Search for a given maximum zone-centre phonon frequency without LO shift among crystals of three elements

Among 14 crystals of three elements, one is sought whose maximum zone-centre phonon frequency without LO shift equals 875.37 cm⁻¹, to within 20.00 cm⁻¹. Candidates are calculated one after another with PET-OMat-S, using UPET 0.3.1.

Previous calculations have established the volume per atom of each candidate, and these values are summarized in the table.

\begin{tabular}{lr}
\hline
candidate & volume per atom (Å³) \\
\hline
LiVSe2 (R-3m) & 18.6 \\
In4As3P (R3m) & 28.8 \\
InNi2Sn (Heusler) & 15.8 \\
Al2CdS4 (spinel) & 19.9 \\
AlCoCu (Imma) & 12.6 \\
FePtB2 (Amm2) & 9.4 \\
Cs2SnBr6 (Fm-3m) & 39.8 \\
AgAu2Sb (P-6m2) & 22.3 \\
V2Si2O7 (Fd-3m) & 9.0 \\
NbMnFe4 (P-6m2) & 12.4 \\
TaAl2Co (I4/mmm) & 14.8 \\
FeCo6Sb (P4/mmm) & 11.9 \\
TaNbMo2 (Imm2) & 16.9 \\
In6AsP5 (P3m1) & 27.0 \\
\hline
\end{tabular}

Among crystals of three elements, previous calculations indicate that a larger volume per atom generally accompanies a lower maximum zone-centre phonon frequency without LO shift. The search is directed accordingly. The initial candidate, FeCo6Sb, gives a value of 272.47 cm⁻¹. As the result is too low, V2Si2O7 is chosen next, its volume per atom of 9.0 Å³ being smaller. It produces 875.85 cm⁻¹. This crystal thus satisfies the condition of the search, which ends here.